The volume per atom of crystals of space group R-3m: a screening

We search 12 crystals of space group R-3m for one whose volume per atom equals 11.33 Å³ within 0.50 Å³. Each candidate in turn gets a calculation with PET-OMAD-S in UPET 0.3.1. The table below lists the mean atomic mass of each candidate, which is already known:

```
candidate  mean atomic mass (u)
Rb3Y2P3                      66
Pd5Pt3                      140
ZrTiGe2                      71
LiCoO2                       24
Ag                          108
HfTiN2                       64
AuPO2                        65
In2TeC                       92
NbV2B6                       29
ScNbC2                       40
ZrTa6C7                      90
Hf3Sn3N8                     72
```

Among crystals of space group R-3m, a higher mean atomic mass mostly goes with a larger volume per atom, as earlier results show. The search uses this to choose its candidates. Starting with ZrTiGe2, we find a volume per atom of 18.20 Å³. Too high, so we pick a crystal with a lower mean atomic mass, namely ScNbC2 at 40 u. It yields 11.49 Å³. The crystal thus fulfils the condition, and the search ends after two runs.